This record follows a search for the biaxial strain in the (110) plane that brings the mean nearest-neighbour distance of GeO2 (rutile) to 1.8660 Å, within 0.0010 Å. All runs used PET-OMAD-S in UPET 0.3.1. Results can be looked up for the settings -2.25, -1.5, -0.75 and 0 %, but not for any intermediate setting.

The search begins with a run at 0 %. The result is 1.8835 Å. The value so far is too high. Since stretching a crystal usually moves its atoms apart, the next run moves to -0.75 %, which gives 1.8746 Å.

A straight line through the last two runs reaches the target at about -1.47 %. The nearest setting available is -1.5 %, which gives 1.8659 Å. Since this is within the tolerance, the search is complete.